Target: a minimum direct gap of 2.697 eV for AlAs (zinc blende), within 0.007 eV. Setting varied: strain along [111] under uniaxial stress. Method: r2SCAN+D4 in VASP. The data set covers -3, -2, -1 and 0 % and no other settings.

The search begins at 0 %, with a result of 2.721 eV. The first result, from an end setting, was too high. Settings on one side are all that is left. We try −2 % next. The result is 2.648 eV. A linear estimate from the last two runs gives about −0.7 %. We run at the nearest setting, −1 %, and get 2.694 eV. This is within the tolerance. The search ends here.

The runs are listed here in the order they were made.

```
strain (%),minimum direct gap (eV)
0,2.721
-2,2.648
-1,2.694
```